Search log for BN (wurtzite): which thickness of a film with (11-20) faces gives an electron affinity of 2.733 eV, with a tolerance of 0.040 eV? Each point is a PBE calculation in VASP 6.6.1. We can run at 3.8, 6.4, 8.9 and 11.5 Å, with nothing in between.

A first run is made at 8.9 Å and gives 2.802 eV.

Above target so far. To find out which way to go, the next run is at 11.5 Å and gives 2.706 eV.

Done after two runs: 11.5 Å gives 2.706 eV, close enough to 2.733 eV.